## On the choice of strain along [11-20] under uniaxial stress for a given band gap of Ga2In2Se3S (P3m1)

At what strain along [11-20] under uniaxial stress does Ga2In2Se3S (P3m1) attain a band gap of 0.466 eV, to within 0.009 eV? Calculations with PBEsol in Quantum ESPRESSO are used to answer this. The geometries were taken from an earlier relaxation with PBE+D3(BJ). Calculations are available only at the following settings: -3, -2, -1 and 0 %.

The initial setting is 0 %. This gives 0.340 eV. The initial calculation was made at an extreme setting and produced a value below the target. This leaves only settings on one side, and the search proceeds to −1 %, for which the result is 0.401 eV. A linear estimate from the last two runs places the target near −2.1 %. The closest setting available is −2 %, which yields 0.464 eV. This is within the tolerance around the target, and no further runs are needed. The search required three runs in total.

The complete set of runs, arranged in the order in which they were made, is given in the table below.

```
strain (%)  band gap (eV)
0                   0.340
−1                  0.401
−2                  0.464
```